Using HSE06 in VASP 6.6.1, we determine the strain along [001] under uniaxial stress at which AlGaIn2Sb2As2 (Cm) attains a band gap of 0.62 eV, to within 0.01 eV. Before these calculations, the crystal structures are relaxed with r2SCAN. We compute this quantity only at -1.6, -0.8, 0, +0.8 and +1.6 %.

We start at 0 % and obtain 0.68 eV.

Being too high, this result needs a second run to indicate the direction. At +1.6 %, we obtain 0.57 eV.

A linear estimate from the last two runs puts the target near +0.87 %, so we run at +0.8 %, the closest available setting, and obtain 0.63 eV.

The result meets the tolerance, and no further runs are needed.